For Al4As3P (R3m), the biaxial strain in the (0001) plane yielding an electronic permittivity of 9.34 to within 0.02 is sought. PBEsol calculations with VASP 6.6.1 are used for this purpose. Calculations were restricted to -3, -1.5, 0, +1.5 and +3 %.

At +3 %, a value of 9.53 is obtained. The value from the first run at an extreme setting was found to be too high, which left settings on one side only. +1.5 % was taken next and gave 9.34. With this value, the target of 9.34 is reached within the tolerance after two runs, and the search was stopped.